A wanted bulk modulus among crystals that contain antimony

The search covers 16 crystals that contain antimony. Goal: a bulk modulus of 57.37 GPa, within 2.00 GPa. Each candidate is run separately with PBEsol in the unnamed plane-wave code.

Below, the mean nearest-neighbour distance of each candidate, taken from earlier calculations.

```
candidate,structure,mean nearest-neighbour distance (Å)
Al2Ga2SbAs3,Amm2,2.48
GaIn5SbP5,P3m1,2.53
Ga5InSb6,P3m1,2.67
InSb,rock salt,3.02
InAlSb2,P3m1,2.72
IrSb3,Im-3,2.62
ScSbS2,C2/c,2.55
LiMgSb,P4/nmm,2.81
Al6Sb3As2P,P31m,2.48
Ga6SbAs5,P3m1,2.46
AlGaInSb3,P6_3mc,2.69
AgPdSnSb,P3m1,2.74
Ga5SbAsP3,R3m,2.40
Ga6Sb2AsP3,Pm,2.41
AlGa4Sb5,I-4m2,2.65
Al2GaCd3Sb3Te3,Cm,2.69
```

Earlier results for crystals that contain antimony show that a larger mean nearest-neighbour distance mostly goes with a lower bulk modulus. This guides the choice.

To begin, Al6Sb3As2P was calculated. It gives 62.44 GPa. The last result is above the target, so the search moves to a larger mean nearest-neighbour distance. GaIn5SbP5, with 2.53 Å, gives 62.07 GPa. Above target, so ScSbS2 is chosen for its larger mean nearest-neighbour distance of 2.55 Å. It yields 64.47 GPa. The result for ScSbS2 moved away from the target, against the rule of thumb. Mean nearest-neighbour distance is not all that counts. To bring the value down, the next candidate has a larger mean nearest-neighbour distance: IrSb3 (2.62 Å). It returns 109.46 GPa. Mean nearest-neighbour distance pointed one way, but the result for IrSb3 went the other. The rule of thumb has limits. To bring the value down, the next candidate has a larger mean nearest-neighbour distance: InSb (3.02 Å). It returns 56.50 GPa. That matches 57.37 GPa within the tolerance, so this is the crystal.